I search for the share of Ga replaced by In that gives Ga3AsP2 (Cmc2_1) a lattice parameter c of 6.708 Å (tolerance 0.020 Å), calculating with PBEsol in VASP. My calculations are restricted to 0, 16.7, 66.7, 83.3 and 100 %, so the answer has to come from those runs.

I start at 100 %, which gives 6.890 Å.

My first run was at one end of the range of settings, and its value came out too high. That leaves only settings on one side, so I ran 66.7 % next. It gives 6.706 Å. Close enough to 6.708 Å. I stop the search after two runs.